To find out which biaxial strain in the (001) plane gives GaSb (zinc blende) a volume per atom of 29.48 Å³, within 0.07 Å³, we carry out a series of r2SCAN calculations in VASP. Calculations are available only at the following settings: -2, -1, 0, +1 and +2 %.

Starting at -2 %, the result is 28.20 Å³. With the result too low, we can rely on a simple physical fact: stretching a crystal usually gives it more volume. The setting that this suggests next is 0 %, and it gives 28.88 Å³. Drawing a straight line through the two most recent results, the target lies at roughly +1.8 %. At the nearest setting, +2 %, the result is 29.52 Å³. The result lies within the tolerance of the target value, so no further runs are needed.